I looked for the strain along [100] under uniaxial stress at which FeNi (P4/mmm) has a density of 8.286 g/cm³, allowing 0.010 g/cm³ either way, using optPBE-vdW in VASP 6.6.1. Runs are possible only at the following settings: -3, -1.5, 0, +1.5 and +3 %.

The starting point was +3 %, where the result was 8.229 g/cm³.

It is known that stretching a crystal usually lowers its density. As the value was too low, the next run used +1.5 %, and the result was 8.287 g/cm³.

With this result the target is met within the tolerance, after two runs.

Between the runs, exactly 8.286 g/cm³ would lie at about +1.53 %, by interpolation.